Targeting a given bulk modulus within crystals of two elements

Among 12 crystals of two elements, a crystal with a bulk modulus of 128 GPa, within 8 GPa, was sought. The bulk modulus was calculated for one candidate at a time with PBEsol in CP2K. The volume per atom of each candidate, taken from earlier calculations, is listed below.

| candidate | structure | volume per atom (Å³) |
|---|---|---|
| PdSe | P4_2/mmc | 21.94 |
| NbAl3 | I4/mmm | 15.80 |
| AlRu | CsCl type | 13.33 |
| LaBi | rock salt | 35.99 |
| YAg2 | P6/mmm | 21.19 |
| AuSn | P4/mmm | 21.85 |
| SiGe2 | Cmcm | 22.46 |
| SiC3 | P-4m2 | 8.02 |
| TiRe | CsCl type | 14.66 |
| Ge3N4 | I-43d | 11.64 |
| GeS | R3m | 19.96 |
| TiAl3 | I4/mmm | 15.73 |

The choice of candidates relied on earlier results for crystals of two elements, in which the bulk modulus is mostly lower where the volume per atom is larger.

Starting with PdSe, the bulk modulus comes out as 90 GPa. Since the value falls short of the target, GeS was taken next because of its smaller volume per atom of 19.96 Å³. The result is 51 GPa. Contrary to the expected trend, the result for GeS is further from the target. The volume per atom is therefore not all that counts. Further candidates were calculated. To raise the result, a candidate with a smaller volume per atom was selected: AlRu, with 13.33 Å³. It gives 215 GPa. From a straight line through the previous two results, the target corresponds to a volume per atom of about 16.85 Å³. NbAl3, at 15.80 Å³, is nearest among those left. Its result is 129 GPa. The result matches the target of 128 GPa within the tolerance, so this is the crystal sought.